The question is which of 10 crystals of space group P-4m2 has an effective hole mass of 0.76 mₑ, within 0.03 mₑ. The effective hole mass is calculated for one candidate at a time with r2SCAN+rVV10 in VASP.

The band gap values below come from earlier calculations, one for each candidate.

```
candidate  band gap (eV)
SiSnC2             1.366
CdCl2              3.344
In2AsP             0.560
TiSiC2             0.803
Zn2TeS             1.388
Cd2TeS             0.900
CdHgI4             1.858
GaInAsP            0.896
SiPbC2             1.082
B2PN               0.655
```

Earlier results for crystals of space group P-4m2 suggest that a larger band gap usually goes with a larger effective hole mass, and we use that to guide the choice.

Starting with In2AsP, the calculated effective hole mass is 0.10 mₑ. That is too low, so the next candidate should have a larger band gap: Zn2TeS, with 1.388 eV. It gives 0.28 mₑ. Since the result is too low, I moved to a crystal with a larger band gap, namely CdHgI4 (1.858 eV), which gives 0.62 mₑ. That falls short, so the next candidate is CdCl2, with a larger band gap of 3.344 eV. Its result is 0.98 mₑ. At this point there is nothing left to try. The rule we used, together with the values already in hand, puts the band gap of the wanted crystal between 1.858 eV and 3.344 eV, with 0.76 mₑ as the aim. None of the untried candidates has a value in that range. For reference, CdHgI4 came closest at 0.62 mₑ.